### Dependence of the mean nearest-neighbour distance of Mg5HgSe2S4 (P3m1) on biaxial strain in the (11-20) plane

A series of r2SCAN calculations with VASP 6.6.1 was used to identify the biaxial strain in the (11-20) plane at which the mean nearest-neighbour distance of Mg5HgSe2S4 (P3m1) comes to 2.462 Å, within 0.001 Å. Calculations are available only at the following settings: -4.5, -3, -1.5 and 0 %.

We began at 0 %, which yields 2.476 Å. Because stretching a crystal usually moves its atoms apart, a value that is too high indicates on which side the target lies. The next run was therefore made at −3 % and yielded 2.453 Å. A linear estimate from the last two results places the target near −1.8 %. At the closest available setting, −1.5 %, we obtain 2.463 Å. At −1.5 %, the result of 2.463 Å lies within the tolerance, and the search ends after three runs.